**Searching crystals that contain niobium for a target shear modulus**

For 8 crystals that contain niobium, the question is which one has a shear modulus of 48 GPa, give or take 3 GPa. The shear modulus of each candidate is calculated in turn with PET-MAD-S 1.6 in UPET.

Listed below is the formation energy of the candidates, as found in earlier calculations.

```
candidate    structure  formation energy (eV/atom)
HfNbGe2         P4/mmm                     -0.3949
Ti3Nb3Al2C4       P3m1                     -0.8304
ZrNbN2           P-3m1                     -1.5473
NbV5Sn2          P-4m2                     -0.0981
Ti3NbSi8            Cm                     -0.5293
TaNb4C3N2         Amm2                     -0.8125
NbSi2C3           P3m1                     -0.1054
Zr2Ta3NbSn2         Pm                     -0.1835
```

For crystals that contain niobium, earlier results suggest that the shear modulus is mostly lower where the formation energy is higher. Candidates are chosen with this in mind.

1. For Ti3Nb3Al2C4, the first candidate, the result is 134 GPa.
2. Too high. The search turns to NbV5Sn2, whose formation energy of -0.0981 eV/atom is higher, and finds 48 GPa.

This is the crystal that was looked for, so the search ends here.